I want the biaxial strain in the (001) plane that brings the density of Al2SnO5 (Cmcm) to 4.78 g/cm³, within 0.01 g/cm³, and I find it through PBEsol calculations in Quantum ESPRESSO. The available settings are -0.8, 0, +0.8 and +1.6 %. I cannot run the calculation at any other value.

The first run, at 0 %, gives 4.75 g/cm³.
So far the result has been too low. Stretching a crystal usually lowers its density, which is why I chose −0.8 % for the next run. The result was 4.78 g/cm³.
The search is complete after two runs, as the result falls within the tolerance.